This report tracks a search for the pressure that brings the volume per atom of In2SbP (R3m) to 28.79 Å³ within 0.10 Å³, using PBEsol in VASP 6.6.1. Calculations can be run at 0, 1, 2, 3 and 4 GPa and at no other settings.

At 0 GPa, the first run gives 29.86 Å³.

The value so far is too high. Since pressure lowers the volume per atom, the next run used 1 GPa, which gave 29.29 Å³.

The last two runs, joined by a straight line, point to about 1.9 GPa. The nearest setting available is 2 GPa, which gives 28.81 Å³.

28.81 Å³ at 2 GPa meets the target of 28.79 Å³. Total: three runs.

Each run from this report appears below in the sequence in which it was made.

```
pressure (GPa)	volume per atom (Å³)
0	29.86
1	29.29
2	28.81
```